At which strain along [100] under uniaxial stress does the mean nearest-neighbour distance of Ba2HfTiO6 (P4/mmm) come to 2.172 Å, within 0.001 Å? We answer this with calculations using PET-MAD-S 1.6 in UPET 0.3.1. The settings available for the runs were -3.6, -2.4, -1.2 and 0 %, and no others.

At -3.6 %, the first calculation gives 2.153 Å. The value so far is too low. Since stretching a crystal usually moves its atoms apart, the next setting should lie on the side that corrects this, so we try -1.2 %, which gives 2.173 Å. That is close enough to the target of 2.172 Å, and the search stops after two runs. From interpolation between the runs, exactly 2.172 Å corresponds to roughly -1.32 %.